The question here is at which share of Zr replaced by Al the volume per atom of ZrRu (CsCl type) reaches 14.4 Å³, within 0.2 Å³. I answered it with PBEsol calculations in VASP. Keep in mind that we can run it at 0, 33.3, 66.7 and 100 %, and at no other setting.

Starting at 33.3 %, the result was 15.7 Å³.

That is too high, and from one run alone it isn't clear which way to go, so the second run was at 100 %. It gave 13.2 Å³.

The linear estimate from the two latest runs is about 68 %. At 66.7 %, the nearest setting available, the result was 14.5 Å³.

That meets the target within the tolerance, so there was no need to go further. In all, the search used three runs.